# Matching a wanted net spin moment per atom within crystals of space group Fm-3m

The aim is to find which of 9 crystals of space group Fm-3m has a net spin moment per atom of 0.22 μB to within 0.03 μB. Candidates are taken one at a time and calculated with LAK in VASP. Before these calculations, the structures were relaxed with a different method, PBE.

Earlier calculations provide the density of states near the Fermi level of every candidate, as summarized in the following table.

```
candidate	DOS within 0.2 eV of the Fermi level (states/eV per atom)
Ni7Pd	0.919
VMoCl2F6	1.453
Y2TiAlO6	0.404
Ni7Pt	0.926
VCrCl2F6	1.249
Ba2FeMoO6	0.196
Ni3Ag	0.955
Y2AlFeO6	0.425
Y2AlRuO6	0.274
```

To choose among the candidates, we relied on a trend seen in earlier results for crystals of space group Fm-3m: a higher density of states near the Fermi level mostly comes with a larger net spin moment per atom.

The first candidate is Y2TiAlO6, and its net spin moment per atom comes out as 0.08 μB. Too low, so we move to a higher density of states near the Fermi level. The candidate Y2AlFeO6 has 0.425 states/eV per atom and gives 0.10 μB. Since the value is too low, the next choice is Ni7Pd, with a higher density of states near the Fermi level of 0.919 states/eV per atom. Its result is 0.76 μB. The search is stopped at this point. Taken together, the results and the search rule place the density of states near the Fermi level of the wanted crystal between 0.425 states/eV per atom and 0.919 states/eV per atom, with 0.22 μB as the aim. No untried candidate has a density of states near the Fermi level inside that interval. The nearest value we obtained was 0.10 μB, for Y2AlFeO6.